# Selecting one of the crystals that contain oxygen by its band gap

The search looks among 11 crystals that contain oxygen for one with a band gap of 3.753 eV, to within 0.100 eV. Candidates are calculated one after the other with LDA in CP2K.

For each candidate, the mean nearest-neighbour distance is already known from earlier calculations:

| candidate | structure | mean nearest-neighbour distance (Å) |
|---|---|---|
| CoAgO2 | R-3m | 2.058 |
| Bi4INO4 | C2/m | 2.338 |
| SiO2 | rutile | 1.753 |
| B3SbO6 | C2 | 1.432 |
| AlIn3Cu4O8 | C2/m | 1.888 |
| CaSiSnO5 | C2/c | 1.779 |
| YInCO | P6_3mc | 2.200 |
| MgZn3O4 | P3m1 | 1.957 |
| KAg2AsO4 | I-42m | 1.985 |
| Ti2SiPbO8 | P3m1 | 1.724 |
| KScSn2O6 | Amm2 | 2.064 |

The choice is guided by a trend seen in earlier results for crystals that contain oxygen: those with a larger mean nearest-neighbour distance mostly show a smaller band gap.

1. Starting with Bi4INO4, the band gap comes out at 0.190 eV.
2. The value falls short of the target. Next is AlIn3Cu4O8, which has a smaller mean nearest-neighbour distance (1.888 Å), and it gives 0.487 eV.
3. To bring the value up, a crystal with a smaller mean nearest-neighbour distance is chosen: B3SbO6, at 1.432 Å. It gives 3.656 eV.

With this result the target is met, and the search among the crystals is complete.